To find which of 12 crystals that contain tellurium has a minimum direct gap of 1.24 eV within 0.07 eV, I calculated the minimum direct gap for one candidate at a time with r2SCAN in VASP 6.6.1.

The mean atomic mass of each candidate, known in advance, is listed here.

```
candidate,mean atomic mass (u)
Mg2Zn4Te3S3 (Cm),65.76
Mg4TeSe3 (P3m1),57.72
Ge2Sb2Te4S (Cm),103.47
Pb5Te3Se2 (R-3m),157.67
Be4TeSe3 (P-43m),50.07
Mg3Zn2Cd3Te8 (Pm),97.61
Zn3CdTe2S2 (Cmm2),78.48
ScGe4Bi3Te10 (Pm),124.36
Cd6HgTe6Se (Cm),122.83
InTe (I4/mcm),121.21
HgPb2TeO6 (Fm-3m),83.86
SnPb2Te2S (P-3m1),136.73
```

Among crystals that contain tellurium, a higher mean atomic mass has mostly gone together with a smaller minimum direct gap in earlier results, and we can use that to pick candidates. First up is Mg4TeSe3, with a minimum direct gap of 2.30 eV. That is too high, so the next candidate should have a higher mean atomic mass: Ge2Sb2Te4S, with 103.47 u. It gives 0.48 eV. Drawing a straight line through the last two points, the target sits near a mean atomic mass of 84.37 u. The closest remaining crystal is HgPb2TeO6, at 83.86 u, which gives 0.75 eV. Too low. A lower mean atomic mass should help, so Mg2Zn4Te3S3 is next, with a mean atomic mass of 65.76 u, and it gives 1.22 eV. So this crystal is the one, found after four runs.